Which of 17 crystals of three elements has an elastic constant C13 of 152.43 GPa, within 7.00 GPa? We calculate the elastic constant C13 for one candidate at a time, using SevenNet-l3i5 in SevenNet. Before we begin, it helps to see what is known. Earlier calculations give the following volumes per atom for the candidates.

```
candidate,structure,volume per atom (Å³)
Mn3Ni3Ge2,R-3m,11.5
TiNbO4,P-42_1m,11.5
Rb2Pb3Bi,R-3m,38.2
CdSn2S3,P-3m1,23.6
MnNi9Pt2,P-3m1,11.8
ZnSnTe2,R-3m,28.2
In5As4P,R3m,29.0
GdYTe2,P-6m2,30.2
CoRuSi4,R-3m,13.9
Hf5SiN8,R-3m,12.4
SrLiAl,P6_3/mmc,28.3
TaNb4Mo5,P4/mmm,17.0
Ru4Si3Ge,R3,13.7
Ga2SbAs,P-4m2,26.6
Al2CoRh,P4/mmm,12.7
Al2Ni9Ge,P-3m1,11.3
W5SiB2,I4/mcm,12.9
```

Earlier results for crystals of three elements show that those with a larger volume per atom mostly have a lower elastic constant C13. We use this to guide the choice.

Our first calculation is for In5As4P. The elastic constant C13 is 30.89 GPa. We are below the target, so the next crystal should have a smaller volume per atom. CoRuSi4 fits, with 13.9 Å³, and gives 149.09 GPa. The result lies within the tolerance, so we have found the crystal we wanted after two runs.